**Strain along [11-20] under uniaxial stress as a control on the density of TiMoSeS (P3m1)**

Calculations with LDA in CP2K are used to determine the strain along [11-20] under uniaxial stress at which TiMoSeS (P3m1) has a density of 7.132 g/cm³, to within 0.005 g/cm³. It should be kept in mind that the calculations were restricted to -1.5, -0.75, 0, +0.75 and +1.5 %.

At 0 %, the initial run returns 7.106 g/cm³. The current value is too low, and the physics offers a clear guide here: stretching a crystal usually lowers its density. Following this, the search turns to -0.75 %, where the value is 7.130 g/cm³. That result is close enough to the target, so no further runs are needed. In total the search took two runs.